The search looks among 10 single layers for one with an ionisation energy of 5.664 eV, within 0.050 eV. Each candidate is calculated in turn with rev-vdW-DF2 in VASP.

The table lists the candidates with their band gap. The values come from earlier calculations.

| candidate | band gap (eV) |
|---|---|
| MnPtS4 | 0.50 |
| Cu2WS4 | 1.60 |
| Ag2ReCl6 | 0.66 |
| TiMnI6 | 0.34 |
| Ge2IN | 0.87 |
| CrSBr | 0.47 |
| AlHO2 | 3.93 |
| MoSiH4N2 | 1.79 |
| CrSiTe3 | 0.42 |
| VTe2 | 0.00 |

The search was guided by earlier results for single layers. In these, the ionisation energy is mostly higher where the band gap is larger.

First, Ag2ReCl6 is tried. It gives an ionisation energy of 6.391 eV. This is too high. A crystal with a smaller band gap is next. This is VTe2, with a band gap of 0.00 eV. It gives 5.247 eV. The last two results define a straight line. It reaches the target near a band gap of 0.24 eV. TiMnI6, with 0.34 eV, is closest. It yields 5.661 eV. This is the crystal that was looked for. No further crystals were checked.